### Screening crystals that contain hydrogen for a given Debye temperature

Using VASP 6.6.1 with PBEsol, the Debye temperature is calculated for candidates from 11 crystals that contain hydrogen, one at a time, until one reaches 210 K within 10 K.

The candidates and their volume per atom, as obtained in earlier calculations, are tabulated below.

| candidate | structure | volume per atom (Å³) |
|---|---|---|
| K2CaH4 | I4/mmm | 19.06 |
| CsKHCl | P4mm | 32.88 |
| Li2HI | P4/mmm | 19.99 |
| Li4H3I | Pm-3m | 15.51 |
| AgHF2 | R-3m | 13.82 |
| Sr2FeH6 | Fm-3m | 11.01 |
| KMgHBr2 | Pmmm | 22.77 |
| CsRb3H4 | Pm-3m | 27.43 |
| BaGaSiH | P3m1 | 19.89 |
| ScH2F | P4/mmm | 15.01 |
| SrSbH | R3m | 25.25 |

The choice is guided by earlier results for crystals that contain hydrogen, in which a larger volume per atom usually accompanies a lower Debye temperature.

1. A first calculation, for CsKHCl, returns 159 K.
2. Since the result is below the target, CsRb3H4 is chosen next for its smaller volume per atom of 27.43 Å³. Its result is 185 K.
3. A straight line through the two most recent results gives an estimated volume per atom of 22.19 Å³ for the target. KMgHBr2, whose volume per atom of 22.77 Å³ is the nearest available, gives 270 K.
4. Linear estimate from the last two results: volume per atom about 26.06 Å³. Closest remaining candidate: SrSbH, at 25.25 Å³. Result: 205 K.

This is the crystal that was sought, and the search ends here.